### Search among crystals of space group C2/m that contain nitrogen for a target volume per atom

The aim is to find, among 12 crystals of space group C2/m that contain nitrogen, a crystal whose volume per atom is 10.0 Å³ within 0.1 Å³. Each candidate is calculated in turn with PET-OMat-S in UPET.

For all candidates, the mean atomic mass is known in advance, as listed below.

\begin{tabular}{lr}
\hline
candidate & mean atomic mass (u) \\
\hline
AlGa2N3 & 34.7 \\
Y2Al3InN6 & 38.1 \\
HfGeN2 & 69.8 \\
YAl3N4 & 28.2 \\
Ti2AlN3 & 27.5 \\
TaNO & 70.3 \\
Nb4C3N2 & 48.4 \\
ZrHfNb4N6 & 60.4 \\
ZrHf3N4 & 85.3 \\
YSc7N8 & 32.2 \\
ScGaN2 & 35.7 \\
Ti7C2N5 & 30.7 \\
\hline
\end{tabular}

We rely on a trend found in earlier results for crystals of space group C2/m that contain nitrogen. A higher mean atomic mass there mostly comes with a larger volume per atom. This trend informs which candidate to try.

Candidate 1 is YSc7N8. Its volume per atom is 11.9 Å³. The value lies above the target. The next choice is Ti2AlN3, with a lower mean atomic mass of 27.5 u. It gives 9.3 Å³. A straight line through the last two results puts the target at a mean atomic mass of about 28.8 u. Of the remaining candidates, YAl3N4 comes nearest, with 28.2 u. It gives 10.4 Å³. By the search rule and the results so far, the wanted crystal should have a mean atomic mass from 27.5 u to 28.2 u. Among the untried candidates, none has a mean atomic mass in this range. The search therefore ends here. The closest result is 10.4 Å³, obtained for YAl3N4.